At which pressure does the density of SnSe2 (CdI2 type) reach 6.596 g/cm³, within 0.050 g/cm³? PBE+D3(BJ) calculations in GPAW are used to find out. Runs are available only at 0, 2, 4, 6 and 8 GPa.

The search starts at 0 GPa, where the value is 6.013 g/cm³. The current value is too low, and pressure raises the density. This points to 4 GPa as the next setting. It gives 6.576 g/cm³. This is within the tolerance, and the search ends.